This protocol describes a search through 12 crystals that contain gallium for a maximum zone-centre phonon frequency without LO shift of 881 cm⁻¹, within 20 cm⁻¹. The candidates are calculated one by one with UPET 0.3.1 at the PET-MAD-S 1.6 level.

The table below lists the mean atomic mass of each candidate, which is already known.

```
candidate	structure	mean atomic mass (u)
GaIn3SbP3	Pm	78.61
AlGa5Sb6	C222	92.18
Ga5SbAs3P	Cm	72.61
Al3Ga2BN6	Cm	26.27
YSc2Ga2N5	R-3m	38.83
HfNbGa6	C2/m	86.22
Al2GaIn2N5	R3m	42.34
Ga6SbPS4	C2/m	58.28
AlGa2InSb4	P3m1	96.04
GaIn4As3N2	R3m	78.18
AlGa7Sb8	Pmm2	93.07
Al2Ga2PN3	Pm	33.30
```

The choice is guided by earlier results for crystals that contain gallium. In those, crystals with a higher mean atomic mass mostly show a lower maximum zone-centre phonon frequency without LO shift.

The first calculation, for AlGa2InSb4, gives 316 cm⁻¹. Too low. The next candidate should have a lower mean atomic mass, so we take Al2Ga2PN3, whose mean atomic mass is 33.30 u. Result: 663 cm⁻¹. The value falls short of the target. A candidate with a lower mean atomic mass is Al3Ga2BN6 (26.27 u), and its result is 894 cm⁻¹. Hence this crystal is the one we set out to find, and the search ends.